# Finding the share of Cr replaced by Nb that gives Cr3Ga (Pm-3n) a target volume per atom

We want the volume per atom of Cr3Ga (Pm-3n) to come to 11.75 Å³, give or take 0.30 Å³, and we look for the share of Cr replaced by Nb that does this. Each run is a PBEsol calculation in VASP. Keep in mind that runs are possible only at 0, 33.3, 50, 83.3 and 100 %.

We begin with 50 %, which gives 14.26 Å³. Too high. With only one point we do not yet know which way to move, so we run at 100 % and get 16.76 Å³. We went the wrong way, so the next run is at 33.3 % instead. It gives 13.42 Å³. We keep going the same way, to 0 %, and obtain 11.65 Å³. Since this lies within the tolerance, we stop here.